### Finding the pressure that gives BaTi2PbO6 (Amm2) the wanted density

Here the target is a density of 7.47 g/cm³ for BaTi2PbO6 (Amm2), within 0.04 g/cm³, and the quantity we vary is the pressure. Calculations are done with PET-MAD-S 1.6 in UPET 0.3.1. Keep in mind that calculations are available only at 0, 5, 10 and 20 GPa, so the answer has to be one of these settings.

The first run, at 5 GPa, gives 7.26 g/cm³. So far the result is too low. Recall that pressure raises the density. Following that, we try 20 GPa next and obtain 7.85 g/cm³.

From the last two runs, a linear estimate gives roughly 10.3 GPa. The closest available choice is 10 GPa, where we find 7.49 g/cm³. The result lies within the tolerance, and we are done.